### Search over biaxial strain in the (0001) plane for a target density in Al3AsP2 (P3m1)

The task was to find the biaxial strain in the (0001) plane at which the density of Al3AsP2 (P3m1) reached 2.740 g/cm³, within 0.005 g/cm³. This was determined with PBE calculations in VASP. The available runs covered 0, +0.8, +1.6 and +2.4 %, and nothing in between or beyond.

The starting point was +1.6 %. The result was 2.710 g/cm³. It was known that stretching a crystal usually lowers its density. As the current value was too low, the search moved to +0.8 %, which gave 2.743 g/cm³. That value lay within the tolerance, and the search was closed.